The task is to find, among 10 crystals of four elements, one whose formation energy is -0.9198 eV/atom, within 0.0700 eV/atom. I calculate candidates one by one with PBEsol in Quantum ESPRESSO 7.5.

The mean atomic mass is known for all candidates, as listed below.

```
candidate           mean atomic mass (u)
Ta5AlSiC3 (R3m)                    99.59
Zr2TiPtSi4 (Pm)                    67.22
Ba2Zr2Ti3O12 (R-3)                 41.72
Al3InAsN3 (Pm)                     39.09
ScGa2InS6 (R3)                     49.16
CsHSO4 (P2_1/c)                    32.85
AlIn3SbN3 (Pmm2)                   66.90
Zn2CdHgSe4 (P3m1)                  94.96
MnFeSb2O6 (R3)                     45.03
AlInSbN (R3m)                      69.39
```

The choice follows a trend from earlier results for crystals of four elements: a higher mean atomic mass mostly comes with a higher formation energy.

MnFeSb2O6 goes first, at -1.3530 eV/atom. The value is too low. Next is ScGa2InS6, with a higher mean atomic mass of 49.16 u, and it gives -0.8960 eV/atom. With -0.8960 eV/atom, ScGa2InS6 meets the target. That takes two runs.